## Search for a target Young's modulus among crystals that contain sodium

To find which of 9 crystals that contain sodium reaches a Young's modulus of 38.19 GPa to within 0.40 GPa, candidates were calculated in turn using PBEsol+D3(BJ) as implemented in SIESTA 5.4.2. The candidates and their mean nearest-neighbour distance, as known from earlier calculations, are set out below.

| candidate | structure | mean nearest-neighbour distance (Å) |
|---|---|---|
| Na4Br3Cl | Pm-3m | 2.87 |
| NaCl | rock salt | 2.76 |
| Na5Li3Te4 | P-43m | 2.95 |
| Na4BrCl3 | Pm-3m | 2.80 |
| Na2BrCl | P4/mmm | 2.84 |
| NaBr | rock salt | 2.91 |
| NaLi3O2 | Pn-3m | 2.11 |
| NaCdF3 | cubic perovskite | 2.35 |
| NaAgAu2F8 | I422 | 2.04 |

Earlier results for crystals that contain sodium show that those with a larger mean nearest-neighbour distance mostly have a lower Young's modulus, and this trend guided the choice.

1. The search begins with NaCl, which gives 44.86 GPa.
2. This is too high, so a crystal with a larger mean nearest-neighbour distance is taken next: Na5Li3Te4, with a mean nearest-neighbour distance of 2.95 Å. It gives 30.57 GPa.
3. From the last two results, a linear estimate points to a mean nearest-neighbour distance of about 2.85 Å. Among the crystals not yet calculated, Na2BrCl lies nearest, at 2.84 Å, and gives 42.43 GPa.
4. The straight line connecting the two most recent results reaches the target at a mean nearest-neighbour distance of about 2.88 Å, so Na4Br3Cl, with 2.87 Å, is calculated next. It gives 38.29 GPa.

Its result meets the target of 38.19 GPa within the tolerance, which identifies it as the crystal sought.